**Selecting from crystals of space group Cm that contain germanium by band gap**

Question: which of 11 crystals of space group Cm that contain germanium has a band gap of 0.365 eV, within 0.050 eV? The band gap is calculated one candidate at a time with PBE in GPAW 26.7.0. The crystal structures had been relaxed with LDA before these calculations. Candidates with their known mean atomic mass:

```
candidate,mean atomic mass (u)
Si7Ge3,41
SiGe9,68
Ge9Sn,77
Ge2Sb2Se5,87
SiGe18Sn,73
Ge2Pb2Te3Se3,118
Na4SiGeO6,24
Si4Ge3C,43
GaInCd3GeO8,52
HfGeSn2N4,68
In2Cd3GeO8,55
```

Earlier results for crystals of space group Cm that contain germanium show that those with a higher mean atomic mass mostly have a smaller band gap. This guides the choice of the next candidate.

The first candidate is Ge9Sn. Its band gap comes out as 0.000 eV. The result is too low. Moving to a lower mean atomic mass, SiGe9 at 68 u gives 0.352 eV. The result is close enough to 0.365 eV, and the search ends with this crystal.